12 crystals that contain indium. Looking for a maximum zone-centre phonon frequency without LO shift of 190 cm⁻¹ (within 20 cm⁻¹). One calculation per candidate, r2SCAN+D4 in the unnamed code. Earlier calculations give the volume per atom of each candidate. They are listed below.

| candidate | structure | volume per atom (Å³) |
|---|---|---|
| Ga3InSe2S2 | P3m1 | 24.4 |
| NaInBr4 | P3m1 | 27.6 |
| GaInN2 | P-4m2 | 13.2 |
| MgGaInO4 | Imma | 11.5 |
| Ga3InAs4 | P-43m | 23.8 |
| Ga3InTeSe3 | P3m1 | 27.3 |
| KMg2InS4 | I-42m | 24.7 |
| InAlN2 | P3m1 | 12.8 |
| In2AsP | P3m1 | 26.8 |
| Be2InCuS4 | I-42m | 17.4 |
| GaInSeS | P3m1 | 25.5 |
| InCuSe2 | P6_3/mmc | 26.0 |

Among crystals that contain indium, earlier results link a larger volume per atom to a lower maximum zone-centre phonon frequency without LO shift in most cases. The choice follows this.

First candidate: GaInN2. Maximum zone-centre phonon frequency without LO shift: 637 cm⁻¹. The value is too high. With a larger volume per atom of 27.3 Å³, Ga3InTeSe3 is next and gives 296 cm⁻¹. Too high. Next comes NaInBr4, whose volume per atom is larger at 27.6 Å³. Its result is 183 cm⁻¹. This is the crystal we were looking for. The search ends.